This section determines the strain along [110] under uniaxial stress for which Si (diamond) has a uniaxial stress of −1.2 GPa, with a tolerance of 0.2 GPa. The calculations were done with SIESTA at the vdW-DF-cx level. Permitted settings for the runs: -1.5, -0.75, +0.75 and +1.5 %.

The first run, at +0.75 %, gives 1.1 GPa. More stretching needs more tensile stress, and the value so far is too high. The next run accordingly uses −0.75 % and yields −1.1 GPa. At −0.75 %, the value of −1.1 GPa meets the target. No further runs are needed.